I wanted to find out which of 14 crystals that contain tungsten had a formation energy of -1.460 eV/atom, within 0.080 eV/atom. The candidates were calculated one at a time with PBEsol in Quantum ESPRESSO 7.5.

Earlier calculations had given the mean nearest-neighbour distance for each candidate, as shown in the following table.

| candidate | structure | mean nearest-neighbour distance (Å) |
|---|---|---|
| ZnCdWMoO8 | P2 | 1.88 |
| PtIrW6 | P4/mmm | 2.78 |
| NiW | P4/mmm | 2.63 |
| CuWPb2O6 | I4/m | 2.07 |
| Ti2VW2N5 | I4mm | 2.07 |
| W2N | I4_1/amd | 2.10 |
| TaW | Cmm2 | 2.74 |
| WMoB4 | R-3m | 1.93 |
| HfVWC2 | R3m | 2.12 |
| VWN2 | P-6m2 | 2.10 |
| Ta2Nb2WSi5 | R-3m | 2.52 |
| VWO5 | I4mm | 1.81 |
| NbReW | Cmmm | 2.70 |
| Ta2W3C2N3 | P3m1 | 2.19 |

Since earlier results for crystals that contain tungsten mostly paired a larger mean nearest-neighbour distance with a higher formation energy, this was used to decide which candidate to try. The first candidate was TaW, with a calculated formation energy of -0.052 eV/atom. The value was too high. The next candidate therefore had a smaller mean nearest-neighbour distance: CuWPb2O6, with 2.07 Å, which gave -1.452 eV/atom. This crystal was therefore the one sought, found after two runs.